Which of 14 crystals of space group P3m1 that contain nitrogen has an elastic constant C44 of 78.6 GPa, within 3.0 GPa? The elastic constant C44 is calculated for one candidate at a time, with MACE-MPA-0 in MACE. Table of formation energies, one per candidate, from earlier calculations:

```
candidate	formation energy (eV/atom)
Ti2SnCN2	-0.59
YAlAsN	-1.11
HgSiBiN	0.44
Ta3Nb5N8	-1.09
Al2B2AsPN2	-0.64
TiCrMoN3	-0.82
InBAsN	-0.04
Zr3Al2MoN2	-0.84
AlGa3SbN3	-0.50
AlIn3As3N	-0.11
Al2Ga3InN6	-0.69
Co2BrN	0.10
AlIn3Sb3N	0.12
HfTa4NbC2N4	-0.81
```

The search relies on earlier results for crystals of space group P3m1 that contain nitrogen. In these, the elastic constant C44 is mostly lower where the formation energy is higher. Starting candidate: Ta3Nb5N8, with 127.2 GPa. Too high. So the next pick has a higher formation energy. AlGa3SbN3, with -0.50 eV/atom, gives 11.4 GPa. Linear estimate from the last two results: formation energy of about -0.84 eV/atom. Nearest remaining candidate: Zr3Al2MoN2, -0.84 eV/atom. Result: 81.5 GPa. This is the crystal that was looked for. The search ends here.